**Strain along [0001] under uniaxial stress needed for a chosen mean nearest-neighbour distance in Li4Mg2SnPb (R-3m)**

We looked for the strain along [0001] under uniaxial stress at which the mean nearest-neighbour distance of Li4Mg2SnPb (R-3m) comes to 2.814 Å, allowing a tolerance of 0.005 Å. Each run used PBE in VASP 6.6.1. Calculations are available only at the following settings: -3, -1.5, 0, +1.5 and +3 %.

A first calculation at 0 % yields 2.893 Å. The value so far is too high. Since stretching a crystal usually moves its atoms apart, the next setting to try is -1.5 %, which gives 2.855 Å. A straight line through the last two runs reaches the target at about -3.1 %. The nearest available setting is -3 %, which gives 2.814 Å. That meets the target within the tolerance, which ends the search after three runs.